The mean nearest-neighbour distance of ZnAg2SiO4 (Pc) should come to 1.872 Å (tolerance 0.020 Å). The share of O replaced by S is varied, and each setting is calculated with MACE-MPA-0+D3(BJ) in MACE. Runs can be done only at 0, 25, 62.5, 87.5 and 100 %.

First run at 100 %: 2.249 Å. First run used the outermost setting, and the value was too high. That leaves settings on one side only. Next: 62.5 %, which gives 2.017 Å.

The last two runs, joined by a straight line, put the target near 39 %. Next is 25 %, the nearest available, with 1.936 Å. Moving further in the same direction, to 0 %, gives 1.858 Å. This meets the target of 1.872 Å. Search ends.